## Search over biaxial strain in the (0001) plane for a target mean nearest-neighbour distance of MgZn4SeS4 (R3m)

The target was a mean nearest-neighbour distance of 2.3503 Å, within 0.0010 Å, for MgZn4SeS4 (R3m), to be reached by choosing the biaxial strain in the (0001) plane. The calculations were done with PBEsol in VASP. No runs were possible at settings other than -1.2, 0, +1.2 and +2.4 %.

A first run was made at 0 %, giving 2.3421 Å. The value so far was too low. Since stretching a crystal usually moves its atoms apart, the next run used +1.2 %, which gave 2.3506 Å. The result matched the target of 2.3503 Å within the tolerance, and no further runs were made.